## Finding the pressure that gives Al3Cu2Ru5 (P2/m) a chosen lattice parameter c

In this example we want to find the pressure at which the lattice parameter c of Al3Cu2Ru5 (P2/m) comes to 6.60 Å, within 0.01 Å. We answer this with calculations using PW91 in SIESTA. Only 0, 5, 10, 15 and 20 GPa are available as settings for the runs, and any answer must be chosen from among them.

Our first calculation, at 0 GPa, yields 6.70 Å. Because the current value is too high, we need to push it the other way. Here a basic physical fact helps: pressure usually shortens the lattice parameters. Following it, we choose 10 GPa and obtain 6.60 Å. The result lies within the tolerance, which means the search is finished. Reaching 6.60 Å took two runs.